The target is a mean nearest-neighbour distance of 2.6850 Å for W2Te3Se (single layer), with a tolerance of 0.0010 Å. We vary the biaxial strain in its plane and calculate each setting with PBEsol in VASP 6.6.1. For this question the available settings are -0.75, 0, +0.75 and +1.5 %. Intermediate values cannot be run.

The first run, at -0.75 %, gives 2.6710 Å.

The result so far is too low, and stretching a crystal usually moves its atoms apart. On that basis the search continues with +0.75 %, which returns 2.6844 Å. Since this is within the tolerance, we stop here.